Calculations with PBE in VASP are used to find, among 10 crystals that contain calcium, one whose formation energy is -2.44 eV/atom within 0.10 eV/atom. Candidates are taken one at a time.

Values of the volume per atom for all candidates, obtained in earlier calculations, are collected in the table below.

| candidate | structure | volume per atom (Å³) |
|---|---|---|
| CaZrHfPbO6 | F-43m | 14.3 |
| CaCdC2O6 | P2_1/c | 12.7 |
| SrCaTiNbO6 | F-43m | 12.6 |
| SrCaTiO4 | I4mm | 13.3 |
| Ca3Cd8Co4 | I4/mmm | 20.2 |
| CaCoP | I4_1md | 17.4 |
| Ca2GeO4 | Pbam | 12.2 |
| CaCoHg | Pmc2_1 | 23.7 |
| CaLa2CdAg4 | P4/mmm | 25.3 |
| CaZn2Si2 | Imm2 | 18.5 |

The choice is guided by earlier results for crystals that contain calcium: within that group, those with a larger volume per atom mostly show a higher formation energy. The first calculation, for Ca3Cd8Co4, yields 0.06 eV/atom. Since the result exceeds the target, Ca2GeO4 is chosen next for its smaller volume per atom of 12.2 Å³. Its value is -2.45 eV/atom. The search therefore ends here, after two runs, with this crystal as the answer.